Which of the films that contain oxygen has the wanted ionisation energy

The question is which of 11 films that contain oxygen has an ionisation energy of 4.1 eV, within 0.1 eV. The ionisation energy is calculated for one candidate at a time, with PBEsol in VASP.

The table below gives the band gap for each candidate. These values come from earlier calculations.

```
candidate,crystal structure,film,band gap (eV)
MnSeO3(100),Pnma,12.0 Å,0.688
NaNbO3(10-11),R-3,17.7 Å,3.855
Mg3ZnO4(010),C2/m,4.5 Å,0.659
Cs2O(001),Pnnm,10.5 Å,0.346
Ce2ZrO6(10-10),P-3m1,13.0 Å,1.810
LiSiNO(100),Pca2_1,5.2 Å,3.488
HfSnO4(110),I4_1md,4.8 Å,2.338
KLaHf2O6(100),I-42m,8.5 Å,3.667
TaNbO5(100),Pmn2_1,7.7 Å,2.443
SrLaGaO4(100),I4mm,7.7 Å,2.823
Ag2O(111),Pn-3m,13.6 Å,0.287
```

For films that contain oxygen, earlier results link band gap and ionisation energy. When the band gap is larger, the ionisation energy is mostly higher as well. This guides the search. The first crystal tried is Ce2ZrO6(10-10). The result is 5.4 eV. The result is too high. The search moves to a smaller band gap. The next candidate is MnSeO3(100), at 0.688 eV. It yields 5.2 eV. The value is too high. We therefore choose a crystal with a smaller band gap. That crystal is Cs2O(001), with 0.346 eV. It gives 1.7 eV. A linear estimate from the last two results points to a band gap of about 0.581 eV. The closest remaining candidate is Mg3ZnO4(010), with 0.659 eV. Its result is 4.3 eV. This search did not find a suitable crystal. For the target of 4.1 eV, the wanted band gap should lie between 0.346 eV and 0.659 eV. This range follows from the results so far and from the rule used in the search. No candidate still to be tried falls in it. The closest result in four runs was 4.3 eV, found for Mg3ZnO4(010).